The target is a bulk modulus of 157.12 GPa, within 9.00 GPa. There are 17 crystals of three elements to choose from. Candidates are calculated one by one, using PET-MAD-S 1.6 in UPET. Each candidate's volume per atom comes from an earlier calculation. The table gathers these values.

| candidate | volume per atom (Å³) |
|---|---|
| Al10WMo (P312) | 15.06 |
| Nb2AsP (Imm2) | 16.76 |
| Ti3VC4 (I4/mmm) | 9.94 |
| BaSrSi4 (P2/m) | 24.51 |
| Ti4MoN5 (C2/m) | 9.60 |
| Rb3KBi8 (P-4m2) | 36.86 |
| HfTa2C3 (Cmmm) | 11.48 |
| Ta5VC6 (P-3m1) | 10.74 |
| Hf3W4Si5 (Cm) | 16.53 |
| Ca3PbF8 (Cmmm) | 14.47 |
| TiPdSi2 (P2_1/m) | 14.93 |
| Al5In2As7 (I-4m2) | 24.39 |
| Au3PdSn2 (C2/m) | 20.44 |
| TaRuGe (P4/nmm) | 16.02 |
| SnSeS (Imma) | 25.27 |
| GaInSe2 (R3m) | 25.38 |
| Y2Sc3N5 (Immm) | 12.73 |

Earlier results cover crystals of three elements. In them, the bulk modulus is mostly lower where the volume per atom is larger. This helps decide which candidate to try.

The first calculation is for TaRuGe. It gives a bulk modulus of 178.89 GPa. This lies above the target. A larger volume per atom should help. Nb2AsP is taken next, with a volume per atom of 16.76 Å³. The result is 163.13 GPa. The value lies within the tolerance. The crystal we wanted has been found.